Adjustment of biaxial strain in the (001) plane to reach a specified density for YScO3 (Pnma)

This search addresses the biaxial strain in the (001) plane at which YScO3 (Pnma) attains a density of 4.74 g/cm³ (tolerance 0.01 g/cm³), using MACE 0.3.16 at the MACE-MPA-0 level. No settings other than 0, +1.5, +3 and +4.5 % were available for the calculations.

At 0 %, a value of 4.82 g/cm³ is obtained.
+1.5 % was tried next, because the value so far was too high and stretching a crystal usually lowers its density. It gave 4.73 g/cm³.
The tolerance is therefore satisfied, and the search was completed after two runs.
If the runs are interpolated, exactly 4.74 g/cm³ is reached at about +1.33 %.